The task is to find, among 10 crystals of space group P4/mmm, one with a formation energy of -2.899 eV/atom to within 0.100 eV/atom. Candidates are calculated one by one with LDA in SIESTA 5.4.2. The mean nearest-neighbour distance of each candidate is known from earlier calculations and is listed below.

| candidate | mean nearest-neighbour distance (Å) |
|---|---|
| Ba2NbFeO6 | 2.1237 |
| Co2PtRuSi8 | 2.3216 |
| FeCo2Ni | 2.4298 |
| Zr2SnPbO6 | 2.2231 |
| V13Co3 | 2.4901 |
| CoNiSi4 | 2.2892 |
| BaZr2PbO6 | 2.2368 |
| CoNi3Si8 | 2.2922 |
| AlCdS2F | 2.2423 |
| Sr2TaBiO6 | 2.2095 |

The choice is guided by earlier results for crystals of space group P4/mmm, in which a larger mean nearest-neighbour distance is mostly accompanied by a higher formation energy. For V13Co3, the first candidate, the formation energy comes out at -0.136 eV/atom. The value lies above the target, so AlCdS2F, whose mean nearest-neighbour distance of 2.2423 Å is smaller, is calculated next, giving -1.452 eV/atom. The result exceeds the target. The next candidate is therefore Ba2NbFeO6, whose mean nearest-neighbour distance is smaller at 2.1237 Å, and it yields -3.016 eV/atom. The result falls short of the target. The next candidate is therefore Sr2TaBiO6, whose mean nearest-neighbour distance is larger at 2.2095 Å, and it yields -2.704 eV/atom. The search ended without a match. On the results so far and the rule that guided the search, the wanted crystal should have a mean nearest-neighbour distance between 2.1237 Å and 2.2095 Å, but none of the untried candidates falls within that range. The closest result was that of Ba2NbFeO6, at -3.016 eV/atom.